### Screening crystals of space group Pm-3m for a target bulk modulus

For 15 crystals of space group Pm-3m I look for a bulk modulus of 145 GPa, allowing 6 GPa. The bulk modulus is calculated in CP2K with optB88-vdW, one candidate after another. I list the volume per atom of each candidate as found in earlier calculations.

```
candidate  volume per atom (Å³)
YB6                         9.8
Na4ClF3                    15.7
CsRb3H4                    28.1
Rb4I3Br                    47.5
Cd3PbSe4                   25.7
LaSc3As4                   23.5
Cd4Te3S                    27.4
BaB6                       11.2
CdPb3Se4                   29.4
La4PTe3                    32.9
LaB6                       10.3
SnPb3Te4                   35.9
Rb4IBr3                    43.3
Cs3RbH4                    30.8
Ti3AuC                     14.6
```

I choose candidates with the help of earlier results for crystals of space group Pm-3m: in these, the volume per atom and the bulk modulus mostly move in opposite directions, so a larger volume per atom points to a lower bulk modulus.

For CdPb3Se4, the first candidate, the result is 47 GPa.

That is too low, so I turn to a crystal with a smaller volume per atom: BaB6, whose volume per atom is 11.2 Å³. It gives 144 GPa.

The search is complete after two runs, since this is the crystal sought.